I am looking for a crystal among 12 crystals that contain copper whose maximum zone-centre phonon frequency without LO shift is 274 cm⁻¹, give or take 8 cm⁻¹. Each candidate is calculated separately with PBEsol in the unnamed code.

I collected the mean nearest-neighbour distance of the candidates from earlier calculations in the following table.

| candidate | structure | mean nearest-neighbour distance (Å) |
|---|---|---|
| CaCu2 | I4/mmm | 2.607 |
| Ga2CuPS2 | I-4m2 | 2.297 |
| TiCu2HgTe4 | I-42m | 2.592 |
| La2CdCu | P4/mmm | 3.162 |
| Nb2CuRu | I4/mmm | 2.744 |
| CdCu2GeTe4 | I-42m | 2.587 |
| Al2CuPt3 | P4/mmm | 2.606 |
| TiAl5Cu | P4/mmm | 2.557 |
| ZrNi4Cu | F-43m | 2.470 |
| ZnCu2SiS4 | Pmn2_1 | 2.195 |
| Al2CoCu | P4/mmm | 2.477 |
| CuAgGe2 | P-3m1 | 2.506 |

Earlier results for crystals that contain copper show that those with a larger mean nearest-neighbour distance mostly have a lower maximum zone-centre phonon frequency without LO shift. This relation guides the choice among the candidates.

Starting with CuAgGe2, I obtain a maximum zone-centre phonon frequency without LO shift of 220 cm⁻¹. That is too low, so the next candidate should have a smaller mean nearest-neighbour distance. I chose ZrNi4Cu, whose mean nearest-neighbour distance is 2.470 Å. It gives 409 cm⁻¹. Since the result is above the target, I picked a crystal with a larger mean nearest-neighbour distance: Al2CoCu, at 2.477 Å. It gives 362 cm⁻¹. Result: no match. Based on the results so far and the search rule, the crystal I am looking for should have a mean nearest-neighbour distance between 2.477 Å and 2.506 Å, but none of the untried candidates falls in that range. The closest was CuAgGe2, at 220 cm⁻¹. Total effort: three runs.